Calculations with PBE in VASP were used to determine at which strain along [001] under uniaxial stress the mean nearest-neighbour distance of Ta4WC5 (I4/m) comes to 2.212 Å, within 0.001 Å. Runs are available at 0, +1.5, +3 and +4.5 % and at no other settings, which means the setting in question can only be one of these.

The first run, at +3 %, gives 2.205 Å. Being too low, this value calls for a second run to settle the direction, made at 0 % and giving 2.212 Å. This satisfies the tolerance, and the search is complete.